Problem: at which biaxial strain in the (0001) plane does the in-plane stress of GaAlN2 (P3m1) reach -3.8 GPa, within 0.7 GPa? Calculations with PET-OMat-S in UPET 0.3.1 answer this. Runs can be done only at -1.6, -0.8, +0.8 and +1.6 %.

At -1.6 %, the first run gives -7.2 GPa. Here the value is too low. It is known that more stretching needs more tensile stress, so +0.8 % is chosen next. The run gives 3.3 GPa. By a linear estimate from the last two runs, the target lies near -0.82 %. The closest setting available, -0.8 %, gives -3.4 GPa. This is within the tolerance, so the search ends here.